## Adjusting biaxial strain in the (11-20) plane to set the Fermi velocity of CoPdSO (R3m)

Calculations with PBEsol in Quantum ESPRESSO were used to find the biaxial strain in the (11-20) plane at which the Fermi velocity of CoPdSO (R3m) came to 2.961 ×10⁵ m/s, to within 0.030 ×10⁵ m/s. Runs were available for -2, -1, 0, +1 and +2 %, and only for these.

The search began at +1 %, which gave 2.782 ×10⁵ m/s.

Too low so far. The direction could not be told from one run, so a run at 0 % was added, which gave 2.976 ×10⁵ m/s.

The target was reached at 0 %, with 2.976 ×10⁵ m/s. The search took two runs.

Interpolated between the runs, exactly 2.961 ×10⁵ m/s would have been reached at about +0.08 %.